The question is at which biaxial strain in the (001) plane the volume per atom of Ga3TeSe2 (Cm) reaches 24.85 Å³, within 0.08 Å³. Calculations with PBE+D3(BJ) in VASP 6.6.1 answer it. The calculations cover only the settings -3.6, -2.4, -1.2 and 0 %.

The first run, at 0 %, gives 26.33 Å³. The result so far is too high. Since stretching a crystal usually gives it more volume, the next setting is −1.2 %. It gives 25.81 Å³. A straight line through the last two points crosses the target at about −3.4 %. The run at −3.6 %, the nearest setting, gives 24.82 Å³. That is within the tolerance, so no further run is needed.